## Screening crystals that contain sulfur for a target maximum atomic spin moment

We sought, among 13 crystals that contain sulfur, a crystal with a maximum atomic spin moment of 1.216 μB to within 0.100 μB. Candidates were calculated one after another with LDA using SIESTA. All structures used here were relaxed beforehand with rev-vdW-DF2.

Values of the density of states near the Fermi level from earlier calculations are collected for all candidates in the following table.

| candidate | structure | DOS within 0.2 eV of the Fermi level (states/eV per atom) |
|---|---|---|
| MnS2 | R-3m | 0.47 |
| NbVSe2S2 | P-3m1 | 0.68 |
| FeWSeS3 | P3m1 | 0.50 |
| CrSbS3 | P3m1 | 0.44 |
| ReWS4 | P-6m2 | 0.62 |
| VWSeS3 | P3m1 | 0.43 |
| VPt2Se3S3 | P3m1 | 0.30 |
| VSnSe3S | P3m1 | 0.57 |
| VMoS4 | P-6m2 | 0.45 |
| ZrVSe3S | P3m1 | 0.46 |
| ReMoS4 | P-6m2 | 0.61 |
| CrPtS4 | P2/m | 0.43 |
| TiVSe3S | P3m1 | 0.44 |

Earlier results establish a tendency within crystals that contain sulfur: those with a higher density of states near the Fermi level mostly have a smaller maximum atomic spin moment. The candidates were chosen with this in mind.

The search started with ReWS4, whose maximum atomic spin moment comes out as 0.000 μB. With the value below the target, the search moved to FeWSeS3, a crystal with a lower density of states near the Fermi level (0.50 states/eV per atom), which gives 1.575 μB. A straight line through the two most recent results meets the target at a density of states near the Fermi level near 0.53 states/eV per atom. The nearest remaining candidate, VSnSe3S with 0.57 states/eV per atom, gives 1.258 μB. This crystal thus satisfies the target of 1.216 μB within the tolerance and is the one sought.